For AlB2As3 (P-6m2), the pressure giving a lattice parameter c of 21.0219 Å, to within 0.0300 Å, was sought through a series of calculations with PBE+D3(BJ) in VASP. The available settings were limited to 0, 0.5, 1 and 2 GPa, and no runs were made at other values.

Starting at 0 GPa, the calculation returned 21.1853 Å. The value so far was too high. Since pressure usually shortens the lattice parameters, the next run used 0.5 GPa, which gave 21.0043 Å. The result lay within the tolerance around the target of 21.0219 Å, so no further run was made.